**Selecting from crystals of space group Pm by minimum direct gap**

Task: find which of 8 crystals of space group Pm had a minimum direct gap of 1.6 eV, within 0.1 eV. The minimum direct gap was calculated with WC in FLEUR MaX-R8.1, one candidate at a time. Before these runs, the structures had been relaxed using r2SCAN. Before the runs, the mean atomic mass of all candidates was available, as follows.

<table>
<tr><th>candidate</th><th>mean atomic mass (u)</th></tr>
<tr><td>Al2Ga2SbP3</td><td>51</td></tr>
<tr><td>YAl2GaN4</td><td>34</td></tr>
<tr><td>Al2Ga2SbAs3</td><td>67</td></tr>
<tr><td>Al3GaSb2As2</td><td>68</td></tr>
<tr><td>ZnCd4HgTe6</td><td>123</td></tr>
<tr><td>Zn3CdTe2Se2</td><td>90</td></tr>
<tr><td>Al2GaInN4</td><td>37</td></tr>
<tr><td>Zn3HgS4</td><td>66</td></tr>
</table>

Among crystals of space group Pm, a higher mean atomic mass had mostly gone with a smaller minimum direct gap in earlier results. The search was steered by this. The search began with Al3GaSb2As2. Result: 0.3 eV. Too low, so a crystal with a lower mean atomic mass was taken next: Al2GaInN4 (mean atomic mass 37 u). It gave 1.6 eV. The value fell within the tolerance, so the search ended with this crystal.